For TiSi (Pnma), the question is at which biaxial strain in the (100) plane the density reaches 4.30 g/cm³, within 0.01 g/cm³. Calculations with PBEsol in VASP answer it one run at a time. The calculations can only be carried out at a fixed set of settings, namely 0, +1, +2 and +3 %.

The search opens at +2 %, with a result of 4.25 g/cm³. The value so far is too low. Since stretching a crystal usually lowers its density, the next setting to try is +1 %, on the side this points to. It gives 4.30 g/cm³. This is close enough to the target of 4.30 g/cm³, so the search stops after two runs.